Using VASP with PBE, runs at several values of the share of Pb replaced by Sn are made until the density of ZnCdPb3Se5 (Cm) is within 0.070 g/cm³ of 6.773 g/cm³. Runs are available only at the following settings: 0, 33.3, 66.7 and 100 %.

Starting at 100 %, the calculation gives 5.901 g/cm³. The search started at one end of the range of settings. That first value was too low, so the search has to head the other way. Trying 66.7 % gives 6.354 g/cm³. A straight line through the last two runs reaches the target at about 36 %. The nearest available setting is 33.3 %, which gives 6.793 g/cm³. The result lies within the tolerance, and the search is finished.